# Screening crystals that contain lithium for a target maximum zone-centre phonon frequency without LO shift

Which of 13 crystals that contain lithium has a maximum zone-centre phonon frequency without LO shift of 585.0 cm⁻¹, within 20.0 cm⁻¹? We calculate the maximum zone-centre phonon frequency without LO shift with PBE in Quantum ESPRESSO 7.5, one candidate at a time. For all candidates, the mean atomic mass is known in advance:

| candidate | structure | mean atomic mass (u) |
|---|---|---|
| LiC | Immm | 9 |
| CaLiF3 | cubic perovskite | 21 |
| Cs2LiLaCl6 | Fm-3m | 62 |
| SrLi3InTe4 | P-43m | 82 |
| Li2Be2TeC | P4mm | 29 |
| LiBr | rock salt | 43 |
| NaLiBi2O6 | R3 | 54 |
| LiCoO2 | R-3m | 24 |
| Li2HfN2 | P-3m1 | 44 |
| CsLi3O2 | P-3m1 | 31 |
| Li2TaNbO6 | Amm2 | 38 |
| Li3As | Fm-3m | 24 |
| LiSbTeSe | P3m1 | 84 |

We can use a trend from earlier results for crystals that contain lithium: those with a higher mean atomic mass mostly show a lower maximum zone-centre phonon frequency without LO shift.

First, LiSbTeSe is calculated, with a result of 252.8 cm⁻¹.

The result is too low. Going to a lower mean atomic mass leads us to NaLiBi2O6 (mean atomic mass 54 u), with a result of 576.8 cm⁻¹.

That is within the tolerance, so the search ends with this crystal.